We determine the biaxial strain in the (001) plane at which K2NaCl3 (I4/mmm) attains a density of 2.038 g/cm³ to within 0.005 g/cm³, using PBE in VASP 6.6.1. Only the settings -3, -2, -1 and 0 % are admissible for the calculations.

At -2 %, the initial calculation yields 2.005 g/cm³. The value obtained so far is too low. It is known that stretching a crystal usually lowers its density, so the search moves to -3 % and obtains 2.038 g/cm³. This lies within the tolerance, and the search ends after two runs.